For In2TeS4 (I4/m), the question is what share of Te replaced by Se gives a density of 4.174 g/cm³, within 0.008 g/cm³. Runs at different settings were calculated in VASP with HSE06. No settings other than 0, 33.3, 66.7 and 100 % can be used in the calculations.

At 33.3 %, the first calculation gives 4.195 g/cm³. This is higher than the target. To see which direction helps, a second run is made at 100 %, with a result of 4.115 g/cm³. Since the target falls between the values at 33.3 % and 100 %, a run is made at 66.7 %, which lies in between. This gives 4.157 g/cm³. Between 33.3 % and 66.7 % there are no further settings to try, and the target of 4.174 g/cm³ lies between their results without either being within the tolerance. The closest result is 4.157 g/cm³, obtained with 66.7 %. A straight line between the two points crosses the target at about 52 %.